Goal: find which of 11 films with (010) faces has a maximum atomic spin moment of 1.676 μB, within 0.090 μB. The maximum atomic spin moment is calculated for one candidate at a time with r2SCAN in the unnamed code. Geometries come from an earlier relaxation with PBEsol.

Each candidate and its density of states near the Fermi level, computed earlier:

```
candidate          crystal structure                    film  DOS within 0.2 eV of the Fermi level (states/eV per atom)
CoNiB(010)                      Ima2                   9.8 Å                                                        0.6
Mn2Fe3Co5Ni5(010)                  –  9 Å, Mn at the surface                                                        0.9
Fe2CoNi3B3(010)                    –  8 Å, Co at the surface                                                        0.5
MnFeP2(010)                   Pmn2_1                  15.5 Å                                                        0.5
Fe3Ni5Pd2B10(010)                  –  7 Å, Pd at the surface                                                        0.3
CrW2MoN4(010)                     Cm                   4.2 Å                                                        0.3
Al6CoNiRu4(010)                 Cmmm                  18.5 Å                                                        0.5
Y2Mn2AlSb(010)                  Amm2                   7.9 Å                                                        0.7
Fe3Co2Ni5B10(010)                  –  7 Å, Co at the surface                                                        0.4
Mn3As2(010)                     C2/m                   3.5 Å                                                        0.7
FeCoRu(010)                        –  8 Å, Ru at the surface                                                        0.9
```

The choice follows earlier results for films with (010) faces: those with a higher density of states near the Fermi level mostly have a larger maximum atomic spin moment as well.

Starting with Y2Mn2AlSb(010): 3.684 μB.

Since the value is too high, Fe3Ni5Pd2B10(010) is tried next for its lower density of states near the Fermi level of 0.3 states/eV per atom. It gives 1.590 μB.

Close enough to 1.676 μB, so this crystal is the one looked for.